Searching cadmium-doped crystals for a target change in volume per atom

We sought, among 9 cadmium-doped crystals, one with a change in volume per atom of 1.5 %, within 0.1 %. The change in volume per atom was calculated for one candidate at a time, using PBEsol in the unnamed code. The distance to the site's neighbours of each candidate, known from earlier calculations, is listed in the following table.

```
candidate   crystal structure                      defect  mean distance to neighbours (Å)
Sc3InN                  Pm-3m  Cd-doped, cell of 35 atoms                            3.114
HfO2                   P2_1/c  Cd-doped, cell of 24 atoms                            2.276
WSi2                   I4/mmm  Cd-doped, cell of 27 atoms                            2.685
ZnS                    P6_3mc  Cd-doped, cell of 48 atoms                            2.470
CaPbH4                 Pmn2_1  Cd-doped, cell of 24 atoms                            2.460
MgAu2Sn2Pb                R3m  Cd-doped, cell of 24 atoms                            3.128
MnAl12                   Im-3  Cd-doped, cell of 26 atoms                            2.830
Al4CuPt3                   R3  Cd-doped, cell of 32 atoms                            2.732
MgZn3Te4                 Pmm2  Cd-doped, cell of 32 atoms                            2.784
```

For cadmium-doped crystals, earlier results indicate that the change in volume per atom is mostly smaller where the distance to the site's neighbours is larger. This served as a guide in the search.

With Cd-doped Sc3InN as the first candidate, the change in volume per atom is 0.0 %.

With the value below the target, we turned to Cd-doped MgZn3Te4, whose distance to the site's neighbours is smaller at 2.784 Å, giving 1.3 %.

From the last two results, a straight line meets the target at a distance to the site's neighbours of roughly 2.733 Å. Among those left, Cd-doped Al4CuPt3 is nearest with 2.732 Å, and its result is 1.8 %.

With the results in hand and the search rule applied, the wanted crystal is expected to have a distance to the site's neighbours between 2.732 Å and 2.784 Å. Among the candidates not yet tried, none lies in that range, and the search therefore ends here. The closest value was found for Cd-doped MgZn3Te4, namely 1.3 %.